The aim was a mean nearest-neighbour distance of 2.5304 Å for WSe2 (P6_3/mmc), within 0.0010 Å, by varying the pressure. Calculations used PBE+D3(BJ) in VASP. Only 0, 1.5, 3 and 6 GPa are available as settings for the runs.

We started at 0 GPa. This gives 2.5360 Å. It is known that pressure usually brings the atoms closer together. The result so far was too high, so the next setting was 3 GPa. This gave 2.5252 Å. The linear estimate is 1.6 GPa. The nearest setting we can use is 1.5 GPa. It gives 2.5304 Å. This meets the target within the tolerance. The search required three runs.